**Picking, from films with (100) faces that contain arsenic, a crystal with a chosen ionisation energy**

Among 13 films with (100) faces that contain arsenic, we search for one with an ionisation energy of 5.21 eV within 0.03 eV, calculating each candidate separately with PBEsol in the unnamed plane-wave code. Here are the candidates together with their band gap, taken from earlier calculations.

```
candidate        crystal structure                    film  band gap (eV)
AlIn4As3P2(100)              I-4m2                   4.2 Å          1.592
Ga5Sb3As2(100)                   –  8 Å, As at the surface          0.702
Al5As2P3(100)                 Imm2                   7.9 Å          1.241
Al2InAs2P(100)               I-4m2                   4.1 Å          1.535
Ga2In3As5(100)                Imm2                   4.2 Å          1.488
Al2CuAsSe2(100)              I-4m2                   3.9 Å          0.899
GaIn2Sb2As(100)               Imm2                   8.8 Å          0.749
KAg2AsO4(100)                I-42m                  11.8 Å          0.454
Zn2GeSnAs4(100)                I-4                  14.4 Å          0.435
Ba2MgAs2(100)               Cmc2_1                   9.1 Å          0.571
CuAsS(100)                    Pnma                   5.6 Å          0.347
In2BAs3(100)                  Imm2                   3.9 Å          1.155
In3AsP2(100)                  Imm2                   8.4 Å          1.127
```

To guide the choice, we use a trend from earlier results for films with (100) faces that contain arsenic: those with a larger band gap mostly have a higher ionisation energy.

Starting with Ga5Sb3As2(100), the calculation gives an ionisation energy of 4.69 eV.

To bring the value up, the next candidate has a larger band gap: In2BAs3(100) (1.155 eV). It returns 5.01 eV.

Drawing a straight line through the last two points suggests a band gap of roughly 1.438 eV. We take Ga2In3As5(100), with 1.488 eV, and obtain 5.19 eV.

That result matches the target of 5.21 eV, and the search stops after three runs.